Searching among crystals of space group I-4m2 for a wanted band gap

In this part I wanted to find out which of 8 crystals of space group I-4m2 has a band gap of 2.869 eV, within 0.060 eV. I calculated the band gap for one candidate at a time with PBE in VASP.

The following table shows the formation energy of the candidates, as known from earlier calculations.

```
candidate,formation energy (eV/atom)
TaNbB2O8,-2.64
In5Sb3P2,-0.12
SiGe9,0.01
MgCd2Se3,-0.83
Zn3Se2S,-0.73
Ga3SbAs2,-0.26
Si4GeC5,-0.13
AlIn2SbP2,-0.24
```

Since earlier results for crystals of space group I-4m2 show that a higher formation energy mostly means a smaller band gap, I used the formation energy to decide where to look next.

I started with Si4GeC5, which gave 1.398 eV. The value was too low. I therefore picked MgCd2Se3, with a lower formation energy of -0.83 eV/atom, and got 1.075 eV. Against my expectation, MgCd2Se3 moved the result away from the target. So other things besides the formation energy must play a role, and I carried on. Since the result was below the target, I moved to a lower formation energy and tried TaNbB2O8 (-2.64 eV/atom), which gave 2.901 eV. This crystal is the one I was looking for, so the search ended there.